Goal: a mean nearest-neighbour distance of 1.880 Å for Si3GeC2 (Cm), within 0.003 Å, by choosing the pressure. Method: PBEsol, run in VASP. Only the settings 0, 3, 6 and 9 GPa are open to us.

At 6 GPa, the first run yields 1.888 Å.

So far the value is too high. We know that pressure usually brings the atoms closer together. The search therefore moves to 9 GPa. The result is 1.879 Å. That result is close enough to the target of 1.880 Å. The search stops here.